The task is to find the share of Se replaced by S that gives La2Se2O (P2_1/c) a lattice parameter a of 8.7776 Å, to within 0.0100 Å. The runs use MACE-MPA-0 in MACE 0.3.16. Calculations are available only at the following settings: 0, 12.5, 62.5, 87.5 and 100 %.

The search begins at 12.5 %, with a result of 8.9304 Å. Since the result is too high and one run cannot tell the direction, a second run follows at 0 %. It gives 9.0025 Å. From the last two runs, a linear estimate gives about 39 %. The closest available setting, 62.5 %, yields 8.8499 Å. The last two runs, joined by a straight line, point to about 92 %. The run at 87.5 %, the nearest setting, gives 8.7759 Å. After four runs, the setting 87.5 % gives 8.7759 Å and meets the target of 8.7776 Å.

The table below lists every run described above, in the order in which it was made.

| share replaced (%) | a (Å) |
|---|---|
| 12.5 | 8.9304 |
| 0 | 9.0025 |
| 62.5 | 8.8499 |
| 87.5 | 8.7759 |